# Adjusting biaxial strain in the (001) plane to reach a target volume per atom for Pb7Te6Se (C2/m)

We sought the biaxial strain in the (001) plane at which the volume per atom of Pb7Te6Se (C2/m) reaches 34.97 Å³, within 0.04 Å³, using PET-OMat-S calculations in UPET. Runs are available at -0.8, 0, +0.8 and +1.6 % and at no other settings.

The first run, at 0 %, gives 34.67 Å³. The current value is too low. As stretching a crystal usually gives it more volume, the appropriate next setting is +1.6 %, and this yields 35.20 Å³. A straight line through the last two runs reaches the target at about +0.91 %. The nearest available setting is +0.8 %, which gives 34.94 Å³. This lies within the tolerance, and the search ends here.